The pressure at which Ti (hcp) reaches the density of states near the Fermi level I was after

Using PBE in Quantum ESPRESSO, I looked for the pressure at which the density of states near the Fermi level of Ti (hcp) equals 1.02 states/eV per atom to within 0.01 states/eV per atom. Only the following settings could be computed: 0, 4, 8, 12 and 16 GPa.

I started at 0 GPa and got 1.09 states/eV per atom. At the edge of the available range, the first setting gives a value above the target. The search is thus restricted to one side. Setting 8 GPa is tried next and yields 1.03 states/eV per atom. This falls within the tolerance, and I stopped there.